For Zn2TeSe (P3m1), the minimum direct gap is to be brought to 0.72 eV, within 0.01 eV, by varying the pressure. Calculations with PW91 in SIESTA 5.4.2 supply the values. Results can be obtained at 0, 2, 4, 6 and 8 GPa, but not at intermediate settings.

Run one is made at 0 GPa and gives 0.68 eV. A value too low at the extreme setting leaves settings on one side only. Of these, 4 GPa comes next. Its result is 0.80 eV.

The last two runs, joined by a straight line, meet the target near 1.3 GPa. Of the available settings, 2 GPa is closest. It gives 0.74 eV. No setting meets the tolerance. The target of 0.72 eV lies between the results for 0 GPa and 2 GPa, which are neighbouring settings, but neither result is close enough. The closer is 2 GPa, with 0.74 eV. A straight line between the two results reaches the target at about 1.3 GPa.

For reference, the runs are tabulated below in the sequence in which they were carried out.

```
pressure (GPa)	minimum direct gap (eV)
0	0.68
4	0.80
2	0.74
```